Here we search among 8 crystals of space group P-6m2 that contain sulfur for a crystal with an effective electron mass of 0.585 mₑ, give or take 0.010 mₑ. Each candidate is calculated separately with PBEsol in SIESTA.

The band gap of each candidate is already known from earlier calculations, and the table below lists it.

| candidate | band gap (eV) |
|---|---|
| Pb4Se3S | 1.13 |
| Ca3SeS2 | 1.80 |
| Lu2ScGaS6 | 0.57 |
| Ba3SeS2 | 2.17 |
| NaLi2CuS2 | 0.49 |
| NaBiS2 | 1.46 |
| AuBiS2 | 0.73 |
| Mg3SeS2 | 1.93 |

Earlier results for crystals of space group P-6m2 that contain sulfur show that those with a larger band gap mostly have a larger effective electron mass as well, and we can use this to guide our choice.

1. The first candidate is NaBiS2, and the calculation gives an effective electron mass of 0.234 mₑ.
2. That falls short of the target, so we move to a larger band gap and calculate Ba3SeS2 (2.17 eV). The result is 0.581 mₑ.

With this result we have found the crystal we were after, and no further calculations are needed. In total, the search for 0.585 mₑ took two runs.